This brief looks for the biaxial strain in the (0001) plane at which MnSnO3 (R-3) has an in-plane stress of −9.16 GPa, to within 0.90 GPa. The calculations use PET-OMat-S and are run with UPET. For reference, the available settings are -3, -1.5, +1.5 and +3 %, and no others.

At +1.5 %, the first calculation yields 4.21 GPa. The current value is too high. From physics, more stretching needs more tensile stress, so the search steps to −1.5 %. This gives −4.48 GPa. From the last two runs, a linear estimate gives roughly −3.1 %. The next run is at −3 %, the nearest available setting, with a result of −9.43 GPa. The result meets the target within the tolerance, which ends the search after three runs.